The question here is which shear strain between [100] and [001] brings the mean nearest-neighbour distance of MnPd (P4/mmm) to 2.666 Å, with a tolerance of 0.003 Å. The runs were done with PBE in VASP 6.6.1. The set of possible settings is limited to 0, +1.8, +3.6 and +5.4 %.

We start at +3.6 % and obtain 2.683 Å. This is too high, and one run does not tell us which way to go. A second run at +5.4 % gives 2.665 Å. That is within the tolerance, which ends the search after two runs. An interpolation between the runs puts the exact value of 2.666 Å at about +5.30 %.